## Pressure as a control on the lattice parameter c of LaHfNO2 (Pmma)

We ask at which pressure the lattice parameter c of LaHfNO2 (Pmma) reaches 5.87 Å, within 0.01 Å, and answer this with r2SCAN calculations in VASP 6.6.1. It should be kept in mind that the calculations were restricted to 0, 2.5, 5 and 7.5 GPa.

The first run, at 0 GPa, gives 5.95 Å. The current value is too high, and the physics offers a clear guide here: pressure usually shortens the lattice parameters. Following this, the search turns to 5 GPa, where the value is 5.90 Å. From a linear estimate based on the last two runs, the target should lie near 8.0 GPa. A run at the nearest available setting, 7.5 GPa, gives 5.87 Å. With the result now inside the tolerance, the search ends. It required three runs in all.